We search for the share of Ca replaced by Mg that brings the shear modulus of CaS (rock salt) to 40.1 GPa, within 0.7 GPa, using PET-OMAD-S calculations in UPET 0.3.1. Runs can be made at 0, 25, 50, 75 and 100 % and at no other settings.

We start at 50 % and obtain 44.2 GPa. This is too high, and one run does not show which way to go. A second run at 25 % gives 42.2 GPa. The direction was right, the step too short. A run further on, at 0 %, gives 40.2 GPa. With the target of 40.1 GPa met within tolerance, no further run is needed. The search took three runs.